**Biaxial strain in the (0001) plane as a means of setting the in-plane stress of ZrHfTiN3 (P3m1)**

At what biaxial strain in the (0001) plane does the in-plane stress of ZrHfTiN3 (P3m1) reach 4.825 GPa, within 0.700 GPa? We answer this with MACE-MPA-0 calculations in MACE. Runs are limited to -1.6, -0.8, +0.8 and +1.6 %, and no intermediate settings are available.

The first run, at +1.6 %, gives 6.943 GPa. Physically, more stretching needs more tensile stress. As the value so far is too high, the next run was made with −0.8 %, which yields −3.604 GPa.

A straight line through the last two runs reaches the target at about +1.12 %. The nearest available setting is +0.8 %, which gives 3.527 GPa. Between the neighbouring settings +0.8 % and +1.6 % the result passes the target of 4.825 GPa, but neither of them falls within the tolerance. Of the two, +0.8 % comes closest, with 3.527 GPa. Interpolating linearly, the target would be reached at about +1.10 %.

The table below gives the complete set of runs described here, in chronological order.

| strain (%) | in-plane stress (GPa) |
|---|---|
| 1.6 | 6.943 |
| −0.8 | −3.604 |
| 0.8 | 3.527 |